# Matching the density of Zr3O (R-3c) to a target by changing the share of Zr replaced by Hf

Calculations with PBEsol in VASP are used to find at which share of Zr replaced by Hf the density of Zr3O (R-3c) comes to 12.7 g/cm³, within 0.3 g/cm³. The available settings are 0, 33.3, 50, 83.3 and 100 %. No other settings can be run.

A first calculation at 0 % yields 6.9 g/cm³. The search started at an end of the range. That result is too low. The remaining settings all lie on one side. We run 50 % next and obtain 10.2 g/cm³. A linear estimate from the last two runs puts the target near 88 %. We run at 83.3 %, the closest setting, and get 12.6 g/cm³. That is close enough to 12.7 g/cm³. No further runs are needed.

The full list of runs is given below, in run order.

\begin{tabular}{lr}
\hline
share replaced (\%) & density (g/cm³) \\
\hline
0 & 6.9 \\
50 & 10.2 \\
83.3 & 12.6 \\
\hline
\end{tabular}